Pressure needed for a target change in volume per atom of MoC (WC type)

Aim: find the pressure at which the change in volume per atom of MoC (WC type) reaches -2.5 %, within 0.1 %. Calculations with RPBE in SIESTA 5.4.2 answer this. Runs are possible only at 3, 6, 9 and 12 GPa.

At 6 GPa, the first run gives -1.7 %. This is too high. The direction is not yet known, so a second run is made at 12 GPa. It gives -3.2 %.

The last two runs define a straight line. It meets the target near 9.2 GPa. The closest setting is 9 GPa, which gives -2.5 %. This lies within the tolerance. The search is complete after three runs.